**Finding the right pressure for a target change in volume per atom of Li2Ag4O3 (P-3m1)**

We want to find the pressure at which Li2Ag4O3 (P-3m1) has a change in volume per atom of -8.463 %, to within 0.300 %. The calculations use PBEsol in VASP 6.6.1. Calculations can be done at 2, 4, 6 and 8 GPa and at no other settings.

The first run, at 4 GPa, gives -4.899 %. The value is too high, and one run alone does not show the direction, so we add a run at 2 GPa. Result: -2.697 %.

From a linear estimate, the target should lie near 7.2 GPa. The closest setting available is 8 GPa, giving -8.443 %. That meets the target, so we stop after three runs.